The question is at which strain along [010] under uniaxial stress the transverse strain of MoB (Cmcm) reaches -0.237 %, within 0.050 %. Calculations with r2SCAN in VASP answer it. Runs are available only at -1.6, -0.8, +0.8 and +1.6 %.

Run one is at +1.6 % and gives -0.449 %. The last result was too low. The next setting was chosen on the side indicated by a known effect. That effect is that a crystal that is stretched in one direction usually shrinks across it. With +0.8 %, the value is -0.225 %.

This is within the tolerance of the target, so the search stops. An exact value of -0.237 % would lie at about +0.843 %, by interpolation between the runs.